## The shear modulus of CdSe (zinc blende) as a function of share of Se replaced by S

The question considered here is the share of Se replaced by S at which CdSe (zinc blende) attains a shear modulus of 35.8 GPa, with a tolerance of 0.5 GPa. Calculations with Stillinger-Weber, carried out in LAMMPS 22 Jul 2025, are used to answer it. Calculations are available only at 0, 25, 50, 75 and 100 %.

The first run, at 100 %, gives 41.7 GPa.

A value that is too high at the very edge of the range leaves only one direction open. Accordingly, 75 % is tried next, with a result of 38.7 GPa.

A straight line through the last two runs reaches the target at about 51 %. The nearest available setting lies at 50 %, where the result is 35.9 GPa.

This is within the tolerance of the target, and the search ends here.